Here is how I searched 16 crystals of space group P3m1 for a minimum direct gap of 2.208 eV, to within 0.060 eV. Each candidate was calculated separately with HSE06@PBE in GPAW 26.7.0. The crystal structures I started from were relaxed with PBEsol. These are the candidates, each with its known mean atomic mass:

| candidate | mean atomic mass (u) |
|---|---|
| AlGa7P8 | 47.7 |
| ZnCdSnTe3 | 113.2 |
| CaZn2Cd3S6 | 58.4 |
| Cd4TeSe3 | 101.8 |
| BaGaSnH | 81.7 |
| Zn2CdTe3 | 104.3 |
| Si5PbC6 | 35.0 |
| NaPTeSe | 65.1 |
| MgZn2HgS4 | 60.5 |
| Y6AlGaN8 | 46.4 |
| Si7SnC8 | 25.7 |
| CaMg2BiP | 65.7 |
| Cd5HgSeS5 | 83.5 |
| HgPbSeS | 129.7 |
| SiGeSn4O8 | 50.3 |
| GaBP2 | 35.6 |

The choice was guided by earlier results on crystals of space group P3m1: those with a higher mean atomic mass mostly have a smaller minimum direct gap. I started with Zn2CdTe3, whose minimum direct gap came out at 1.704 eV. That was too low. I tried Cd5HgSeS5 next, with a mean atomic mass of 83.5 u, which is lower, and found 1.354 eV. Cd5HgSeS5 went the wrong way, contrary to what I expected from its mean atomic mass. So mean atomic mass is only part of the picture, and I continued. As the last result was too low, the search moved to a lower mean atomic mass and took AlGa7P8 (47.7 u), giving 2.207 eV. So this one fits, and I did not need to look further.